A screen of crystals that contain caesium for a chosen density

To find which of 15 crystals that contain caesium reaches a density of 3.13 g/cm³ within 0.07 g/cm³, the candidates are calculated in turn with PET-OMat-S in UPET. Each candidate's mean atomic mass is already known. The table below lists these values.

| candidate | mean atomic mass (u) |
|---|---|
| Cs3SbAsCl9 (P3m1) | 65 |
| Cs2ZrPCl (P-6m2) | 85 |
| CsCdIF2 (Pmmm) | 82 |
| CsRbHgPdI6 (I-4m2) | 129 |
| CsPbI2Cl (Pmmm) | 126 |
| CsTaS3 (P6_3mc) | 82 |
| CsRbSn2Cl6 (P4/mmm) | 67 |
| Cs6AsP (P-6m2) | 113 |
| Cs3BiSbI9 (P3m1) | 134 |
| CsSnI3 (P4/mbm) | 126 |
| CsZr2P2 (I4/mmm) | 75 |
| Cs2InBiCl6 (Fm-3m) | 80 |
| CsK2GaCl6 (Fm-3m) | 49 |
| CsPbCl3 (Amm2) | 89 |
| Cs2RbAsBr6 (Fm-3m) | 91 |

For crystals that contain caesium, earlier results indicate that the density is mostly higher where the mean atomic mass is higher. The search uses this to decide which candidate to try.

Starting with CsPbCl3, the calculated density is 4.03 g/cm³. Because the value is too high, the search turns to Cs3SbAsCl9, which has a lower mean atomic mass (65 u). The calculation gives 3.15 g/cm³. That meets the target of 3.13 g/cm³ within the tolerance, and the search stops after two runs.